Matching a set ionisation energy within films that contain nitrogen

One candidate at a time, calculations with WC in GPAW 26.7.0 determine the ionisation energy until one of 11 films that contain nitrogen gives 5.48 eV within 0.02 eV. The crystal structures come from an earlier relaxation with a different method, r2SCAN.

For each candidate, the band gap is already known from earlier calculations:

| candidate | crystal structure | film | band gap (eV) |
|---|---|---|---|
| GaAlN2(100) | Pca2_1 | 13.6 Å | 2.2 |
| GaInAsN(11-20) | P3m1 | 7.5 Å | 0.6 |
| LiSi2N3(110) | Cmc2_1 | 13.8 Å | 3.7 |
| Ga3AsN2(010) | Cmc2_1 | 8.9 Å | 1.2 |
| Al3InN4(010) | Cm | 8.0 Å | 1.6 |
| AlBN2(11-20) | P3m1 | 8.6 Å | 2.8 |
| Ga2PN(11-20) | P3m1 | 3.5 Å | 2.3 |
| Li4HN(001) | I4_1/a | 12.3 Å | 1.1 |
| Al3AsPN(11-20) | P3m1 | 5.5 Å | 0.7 |
| Ga2AsN(11-20) | R3m | 3.6 Å | 2.2 |
| Hf2N2O(101) | I4/mmm | 11.2 Å | 2.2 |

Among films that contain nitrogen, a larger band gap mostly goes with a higher ionisation energy, according to earlier results. The search uses this to choose candidates. A calculation for Ga2AsN(11-20), the first candidate, gives an ionisation energy of 5.38 eV. That is too low, so the next candidate has a larger band gap: Ga2PN(11-20), with a band gap of 2.3 eV. It gives 5.50 eV. The crystal therefore fits the target, which ends the search.